This search concerns Al4C3 (R-3m): which pressure brings its elastic constant C12 to 136 GPa, within 3 GPa? Each run is a calculation with PBEsol in Quantum ESPRESSO. Calculations are possible at 0, 4, 8, 12 and 16 GPa and at no other settings.

The first run, at 0 GPa, gives 120 GPa.
The first value, obtained at the extreme setting, falls short of the target. Only one side is left open, and the next run, with 4 GPa, gives 136 GPa.
This agrees with the target of 136 GPa within the tolerance. The search stops.